### Solution: a crystal among crystals of space group I4_1/amd with a set density of states near the Fermi level

Among 11 crystals of space group I4_1/amd, we look for one with a density of states near the Fermi level within 0.02 states/eV per atom of 0.33 states/eV per atom. Calculations with WC in FLEUR are run for one candidate at a time. The geometry of each crystal was taken from a previous relaxation with PBEsol. For all candidates, the mean atomic mass is known in advance:

```
candidate	mean atomic mass (u)
CaSi2	32
CrB	31
Al2N	23
Si	28
PtRh	149
Mo2N	69
LiAg	57
IrO2	75
Bi	209
NbAl	60
CuPt	129
```

The choice is guided by earlier results for crystals of space group I4_1/amd, in which a higher mean atomic mass mostly comes with a higher density of states near the Fermi level.

1. We begin with CuPt. Its density of states near the Fermi level comes out as 0.80 states/eV per atom.
2. The value exceeds the target, which points to a crystal with a lower mean atomic mass. LiAg has 57 u, and its calculation gives 0.32 states/eV per atom.

This is the crystal we were looking for, so the search ends here.